We want to find the thickness of a film with (10-10) faces at which BP (wurtzite) attains a band gap of 0.90 eV, to within 0.01 eV. This is done with a series of calculations using r2SCAN+D4 in VASP 6.6.1. It should be kept in mind that the geometries come from a prior relaxation with r2SCAN. For this question we are restricted to runs at 8.3, 11, 13.8 and 16.5 Å.

The first run, at 13.8 Å, gives 0.67 eV. So far the value is below the target. To learn which way to go, we make a second run at 11 Å, and it returns 0.75 eV.

The last step went the right way but not far enough, so the next run is at 8.3 Å, further on. It gives 0.91 eV. That is within the tolerance around the target of 0.90 eV, which brings the search to an end.